For In6TeSe4S (single layer), the strain along the line at right angles to a shortest lattice vector under uniaxial stress is adjusted until the minimum direct gap comes to 1.42 eV, within 0.01 eV. The minimum direct gap is calculated with PBE+rVV10L in VASP 6.6.1. The crystal structures were relaxed with r2SCAN before these calculations. Runs are available only at 0, +0.8, +1.6 and +3.2 %.

At 0 %, the first run gives 1.48 eV.

The starting setting was the most extreme one available. Its value exceeded the target. Settings on the far side do not exist, so the search moved the other way. With +1.6 %, the value is 1.37 eV.

A straight line through the last two runs reaches the target at about +0.87 %. The nearest available setting is +0.8 %. It gives 1.43 eV.

The target of 1.42 eV is reached within the tolerance. The search ends here after three runs.